**Finding the strain along [110] under uniaxial stress at which SiC (zinc blende) reaches a target density**

Which strain along [110] under uniaxial stress gives SiC (zinc blende) a density of 3.24 g/cm³, allowing 0.01 g/cm³? The answer comes from calculations with r2SCAN, run in GPAW. Runs can only be done at -3, -1.5, 0, +1.5 and +3 %. Nothing in between is available.

We start at 0 % and obtain 3.21 g/cm³. We know that stretching a crystal usually lowers its density. With the value so far too low, the next setting to try is -3 %. It gives 3.28 g/cm³. From a linear estimate through the last two points, the target lies near -1.3 %. The closest available setting, -1.5 %, yields 3.24 g/cm³. The target of 3.24 g/cm³ is met within the tolerance, and the search finishes after three runs.

All runs from this section appear below in the order of calculation.

```
strain (%)	density (g/cm³)
0	3.21
-3	3.28
-1.5	3.24
```